Which of the crystals that contain tungsten reaches the wanted Fermi velocity

The question here is which of 13 crystals that contain tungsten has a Fermi velocity of 4.3 ×10⁵ m/s, within 0.2 ×10⁵ m/s. The Fermi velocity is calculated for one candidate at a time with AM05 in Elk. These calculations start from structures relaxed in a preceding step with PBEsol. The table below gives the mean atomic mass of each candidate, which is available before the search begins.

| candidate | mean atomic mass (u) |
|---|---|
| Ti2PtW (P4/mmm) | 118.66 |
| TaW (P4/mmm) | 182.39 |
| Ta2PtW (P4/mmm) | 185.20 |
| AlRu2W (Heusler) | 103.24 |
| TaRu2W (Pmmm) | 141.73 |
| WMo (P4/mmm) | 139.90 |
| AlNi2W (Heusler) | 82.05 |
| WMo (CsCl type) | 139.90 |
| HfW (P4/mmm) | 181.17 |
| TaW (CsCl type) | 182.39 |
| NbWC (P3m1) | 96.25 |
| TiWN2 (P-6m2) | 64.93 |
| TiW (P4/mmm) | 115.85 |

In earlier results for crystals that contain tungsten, crystals whose mean atomic mass is higher mostly have a Fermi velocity that is higher, which serves as a guide for the selection.

Starting the search, AlRu2W is calculated first and gives 2.4 ×10⁵ m/s. Since the result lies below the target, a crystal with a higher mean atomic mass is taken next: TaRu2W, at 141.73 u, which gives 4.3 ×10⁵ m/s. The result matches the target of 4.3 ×10⁵ m/s within the tolerance, so the search stops with this crystal.